Using PET-OMat-S+D3(BJ) in UPET, I searched for the biaxial strain in the (001) plane that gives Zr2HfTiO8 (P-42m) an in-plane stress of 6.00 GPa, within 0.60 GPa. I can give results for -1.5, -0.75, +0.75 and +1.5 % only, since these are the settings at which runs are possible.

Starting at -1.5 %, I get -6.26 GPa. The value so far is too low. Since more stretching needs more tensile stress, I moved to +0.75 %, which gave 2.94 GPa. From a straight line through the last two points, the target should lie at about +1.50 %. The closest setting I can use is +1.5 %, and it gives 5.68 GPa. With this, the search is done. The result is within the tolerance, and it took three runs.

The following table gives every run from the steps above, listed in the order I ran them.

| strain (%) | in-plane stress (GPa) |
|---|---|
| -1.5 | -6.26 |
| 0.75 | 2.94 |
| 1.5 | 5.68 |